### NaInB2C2 (P-3m1): determination of the pressure that yields a target volume per atom

The target is a volume per atom of 10.55 Å³ for NaInB2C2 (P-3m1), with an accepted deviation of 0.03 Å³. The required pressure is found from a series of PBEsol calculations in GPAW 26.7.0. The available settings are limited to 0, 1.5, 3 and 6 GPa, and no runs are possible at other values.

The initial setting is 0 GPa, for which the calculation gives 10.83 Å³.

The next setting is 3 GPa, since the value so far is too high and pressure lowers the volume per atom. The run with 3 GPa returns 10.56 Å³.

With this result inside the tolerance, the search is complete after two runs.